## On the biaxial strain in the (001) plane needed for a given mean nearest-neighbour distance in ReMoTe2S2 (Imm2)

The question here is the biaxial strain in the (001) plane at which ReMoTe2S2 (Imm2) attains a mean nearest-neighbour distance of 2.497 Å, within 0.001 Å, and it is answered by calculations with r2SCAN in VASP. Runs could be performed at -1.2, 0, +1.2 and +2.4 % and at no other settings.

To begin with, a run at -1.2 % gives 2.490 Å. Here the value was too low, and stretching a crystal usually moves its atoms apart. The next setting chosen on that basis was +1.2 %, giving 2.497 Å. That result is within the tolerance, and no further runs were needed.